## Finding a crystal with a chosen formation energy among crystals that contain barium

We search 9 crystals that contain barium for a formation energy of −1.489 eV/atom. The tolerance is 0.080 eV/atom. Candidates are calculated one at a time with PBEsol in SIESTA.

The following table lists the mean nearest-neighbour distance of the candidates. All values come from earlier calculations.

| candidate | structure | mean nearest-neighbour distance (Å) |
|---|---|---|
| BaSrTi2O6 | Pmm2 | 2.086 |
| Ba2LaNbO6 | P4/mmm | 2.266 |
| Ba2ZnBiP | Ima2 | 2.890 |
| BaSrTi2O6 | Imm2 | 2.078 |
| Ba4Ge2TeSe4S3 | Pm | 2.565 |
| Ba2TiVS6 | P-3m1 | 2.562 |
| BaTaO3 | cubic perovskite | 2.207 |
| Ba2LuSbO6 | Fm-3m | 2.223 |
| Ba3Ga2O6 | I4/mmm | 2.159 |

Earlier results on crystals that contain barium help here. Where the mean nearest-neighbour distance is larger, the formation energy is mostly higher. The next candidate is chosen on this basis.

Starting with Ba2TiVS6, we obtain −1.823 eV/atom.

Below the target, so we move to a larger mean nearest-neighbour distance. Ba4Ge2TeSe4S3 (2.565 Å) yields −1.455 eV/atom.

This crystal is the one sought. The search took two runs.